### A chosen elastic constant C13 sought among crystals of space group P-6m2 that contain silver

Calculations with PET-OMat-S in UPET, one candidate at a time, look for an elastic constant C13 of 51 GPa within 2 GPa among 11 crystals of space group P-6m2 that contain silver.

Earlier calculations give the formation energy of each candidate:

| candidate | formation energy (eV/atom) |
|---|---|
| TiGa2Ag | -0.20 |
| Sr2AgAuP2 | -0.84 |
| Ag4PtIr3 | 0.27 |
| NiAg3 | 0.16 |
| GaAg6Sn | -0.01 |
| Ca2AgAuP2 | -0.82 |
| Ba2AgAuP2 | -0.81 |
| Al2AgPdSn2 | -0.08 |
| Sr2AgAuSb2 | -0.81 |
| InNi3CuAg | 0.15 |
| LaNiAg | -0.22 |

Earlier results for crystals of space group P-6m2 that contain silver show that a higher formation energy mostly goes with a higher elastic constant C13. This guides the choice of candidates.

Starting with NiAg3: elastic constant C13 69 GPa. The value is above the target, so the next candidate has a lower formation energy. This is TiGa2Ag (-0.20 eV/atom), which gives 64 GPa. The result is too high, which points to a lower formation energy. The next candidate is therefore LaNiAg, with a formation energy of -0.22 eV/atom, and it gives 50 GPa. This crystal is the one looked for, and the search ends here.